To find which of 12 crystals of two elements reaches a minimum direct gap of 1.7 eV to within 0.2 eV, candidates were calculated in turn using r2SCAN+D3(BJ) as implemented in the unnamed code.

Values of the mean nearest-neighbour distance from earlier calculations are available for all candidates and are given in the table.

```
candidate    structure  mean nearest-neighbour distance (Å)
TiO2          I4_1/amd                               1.9287
La2S3            P-3m1                               2.8703
CF4               C2/c                               1.3238
H4C5            P2_1/c                               1.1199
HC                Pbca                               1.0830
HfSe2        CdI2 type                               2.6675
Se2C              R-3c                               1.6911
ZnS             P6_3mc                               2.3212
CO2               R-3c                               1.1601
WS2           P6_3/mmc                               2.4042
InAs       zinc blende                               2.6326
CS2               R-3c                               1.5514
```

Earlier results for crystals of two elements show that those with a larger mean nearest-neighbour distance mostly have a smaller minimum direct gap, and this trend guided the choice.

The initial candidate, ZnS, has a calculated minimum direct gap of 2.8 eV. As the value is above the target, HfSe2 is chosen next for its larger mean nearest-neighbour distance of 2.6675 Å, and it gives 1.8 eV. This crystal is therefore the one that was sought, and the search ended there.